Searching films that contain iodine for a wanted minimum direct gap

Out of 9 films that contain iodine, which one has a minimum direct gap of 2.182 eV (within 0.100 eV)? To find out, we calculated the minimum direct gap for the candidates one after the other, using r2SCAN in GPAW. Here are the mean nearest-neighbour distances of all the candidates, as found in earlier calculations.

| candidate | crystal structure | film | mean nearest-neighbour distance (Å) |
|---|---|---|---|
| CsRb2I3(001) | – | 12 Å, Rb at the surface | 3.761 |
| Cs2IBr(110) | P4/mmm | 15.5 Å | 3.777 |
| CsI(001) | rock salt | 7.8 Å | 3.833 |
| InI(010) | Cmcm | 6.2 Å | 3.192 |
| CsAg2I3(001) | – | 12 Å, Ag at the surface | 3.206 |
| CsK2I3(001) | – | 12 Å, K at the surface | 3.671 |
| NaI(110) | rock salt | 6.8 Å | 3.172 |
| Cu2HgI4(101) | I-42m | 10.8 Å | 2.594 |
| LiI(110) | rock salt | 6.4 Å | 2.922 |

Among films that contain iodine, earlier results show that a larger minimum direct gap is mostly found where the mean nearest-neighbour distance is larger. This guided our choice. First we calculated CsK2I3(001): 4.257 eV. The value is above the target, so we picked LiI(110), which has a smaller mean nearest-neighbour distance (2.922 Å). Its result is 3.869 eV. This is too high, so next we tried a crystal with a smaller mean nearest-neighbour distance: Cu2HgI4(101), whose mean nearest-neighbour distance is 2.594 Å. It gives 1.268 eV. In the end the search came up empty. To hit 2.182 eV, we would need a crystal whose mean nearest-neighbour distance is between 2.594 Å and 2.922 Å, going by the trend in our results and the rule we followed. There is no untried candidate in that range, so we stopped after three runs. The closest value we saw was 1.268 eV, for Cu2HgI4(101).